The aim is to find the strain along [010] under uniaxial stress for which ZnHgS2 (Cm) has a band gap of 0.84 eV, to within 0.01 eV. Calculations with r2SCAN, carried out in VASP 6.6.1, serve this purpose. Results can be obtained at -3, -1.5, 0, +1.5 and +3 %, and at no other settings.

The starting point is 0 %, which gives 0.88 eV. This value is too high, and a single run does not indicate in which direction to proceed. A second run is therefore made at -1.5 %, giving 0.84 eV. The result is therefore close enough to the target of 0.84 eV, and the search ends after two runs.